At which thickness of a film with (100) faces does the electron affinity of SiO2 (rutile) come to 3.50 eV? The tolerance is 0.02 eV. To answer this, I ran r2SCAN calculations in GPAW 26.7.0. We were limited to runs at 4.2, 6.3, 8.4 and 10.5 Å.

The first run, at 4.2 Å, gives 3.65 eV.

A value above the target at the end of the range leaves only one direction open. The run with 6.3 Å comes next and gives 3.51 eV.

This value is close enough to 3.50 eV. No further runs are needed.